The aim was to find the biaxial strain in the (001) plane at which the in-plane stress of TiO2 (P4_2/mnm) reached −2.69 GPa, within 0.60 GPa. This was answered with PBEsol calculations in VASP. Runs were possible only at the following settings: -1.5, -0.75, +0.75 and +1.5 %.

The search began at −1.5 %, which gave −5.83 GPa. So far the value had been too low. It is known that more stretching needs more tensile stress. On that basis −0.75 % was chosen next, and it gave −2.84 GPa. The value lay within the tolerance, which ended the search.